Which of 14 crystals of space group F-43m has a shear modulus of 64 GPa, within 4 GPa? To find out, we calculate the shear modulus with MACE-MPA-0 in MACE for one candidate after another.

The volume per atom of each candidate is known from earlier calculations and is listed below.

```
candidate    volume per atom (Å³)
Ta4AlTe4Se4                  25.8
TiAlCuIr                     14.2
Ga4CdCuO8                    11.4
TaVCo4                       12.3
TiNi4SiO8                    10.1
LiMgPtSn                     17.1
NbMnAlCo                     13.3
NaGaCd2                      22.6
CuRh2P2I2                    22.1
BaSrHfTiO6                   13.6
MnCoOsSi                     12.2
LiTi4TlO8                    12.2
AlCo4W                       11.6
LaNbAlPbO6                   12.4
```

Among crystals of space group F-43m, a larger volume per atom has mostly gone with a lower shear modulus in earlier results. We use this to pick the next candidate.

1. For the first candidate, LaNbAlPbO6, the shear modulus comes out as 59 GPa.
2. The value lies below the target. The next candidate, AlCo4W, has a smaller volume per atom of 11.6 Å³ and yields 84 GPa.
3. The value is too high, which points to a larger volume per atom. The next choice, TaVCo4 at 12.3 Å³, yields 65 GPa.

That matches the target of 64 GPa, so this crystal is the one sought.